Using PBEsol in VASP 6.6.1, I looked for the pressure at which the volume per atom of Ni4Si3Ge (P2_1) equals 12.15 Å³ to within 0.02 Å³. The settings available to me were limited to 0, 2, 4, 6 and 8 GPa.

I started at 6 GPa and got 11.77 Å³. So far the value was too low. It is well established that pressure lowers the volume per atom, so the next setting to try was 4 GPa, and it gave 11.88 Å³. A straight line through the last two runs reaches the target at about -0.9 GPa. The nearest setting available is 0 GPa, and it gives 12.14 Å³. That result lies within the tolerance, so three runs were all it took.